Using Stillinger-Weber in LAMMPS, I looked for the biaxial strain in the (0001) plane that brings the volume per atom of ZnCdSeS (R3m) to 23.454 Å³, to within 0.030 Å³. Keep in mind that we can run it at -1, -0.5, 0, +0.5 and +1 %, and at no other setting.

I started at +0.5 %, which gave 23.759 Å³. Up to now the value is too high. It is known that stretching a crystal usually gives it more volume. Following that, the search moves on to 0 %, where the result is 23.598 Å³.

Going by a straight line through the last two points, the target should be reached near −0.45 %. The nearest available setting, −0.5 %, gave 23.444 Å³. This result is close enough to 23.454 Å³, so no further runs are needed. The search took three runs in total.